Screening crystals that contain iodine for a chosen entropy at 298 K

Let us find, among 13 crystals that contain iodine, one whose entropy at 298 K is 51.45 J/(K·mol of atoms) within 0.70 J/(K·mol of atoms). We calculate the candidates one by one with PET-OMAD-S in UPET 0.3.1.

The table below lists the volume per atom of each candidate, known from earlier calculations.

```
candidate	structure	volume per atom (Å³)
NaI	rock salt	32.9
Cu2HgI4	P-42m	32.2
Rb2IBr	P4/mmm	44.7
K2IBr	P4/mmm	39.3
CuI	wurtzite	26.4
Cu4IBr3	P-43m	22.9
Rb4IBr3	Pm-3m	42.4
LiI	rock salt	25.7
Ca6As2PI3	C2/m	29.4
LiI	wurtzite	31.8
Cs2RbI3	P-3m1	44.2
Rb4I3Br	Pm-3m	46.6
KNa3I4	Pm-3m	35.9
```

Among crystals that contain iodine, a larger volume per atom has mostly gone with a higher entropy at 298 K in earlier results, which tells us where to look.

We start with Ca6As2PI3, which gives 39.28 J/(K·mol of atoms). This is too low, so a crystal with a larger volume per atom is chosen next: Rb4IBr3, with a volume per atom of 42.4 Å³. It gives 56.45 J/(K·mol of atoms). The last two results define a straight line that meets the target at a volume per atom of around 38.6 Å³. The nearest remaining crystal is K2IBr (39.3 Å³), which gives 52.65 J/(K·mol of atoms). A linear estimate from the last two results suggests a volume per atom of roughly 38.3 Å³. We take KNa3I4, whose volume per atom of 35.9 Å³ is nearest, and get 52.14 J/(K·mol of atoms). So this crystal is the one we were looking for.